The question is at which strain along [11-20] under uniaxial stress the band gap of ScAlO3 (R3m) reaches 7.182 eV, to within 0.007 eV. We answer it by calculation with GLLB-SC in GPAW. For the structures themselves we relied on a previous relaxation with PBEsol. The calculations are limited to a fixed set of settings, namely -2, -1, 0, +1 and +2 %, and no values in between are available.

Starting at 0 %, we find 7.280 eV. We are too high, but one run does not show which direction lowers the value. A second run at +1 % gives 7.305 eV. We moved further from the target with that step. At -1 %, on the opposite side, the result is 7.235 eV. If we draw a straight line through the last two points, it meets the target near -2.5 %. We take -2 %, the closest setting we have, and obtain 7.186 eV. The result is close enough to the target of 7.182 eV, and no further runs are needed.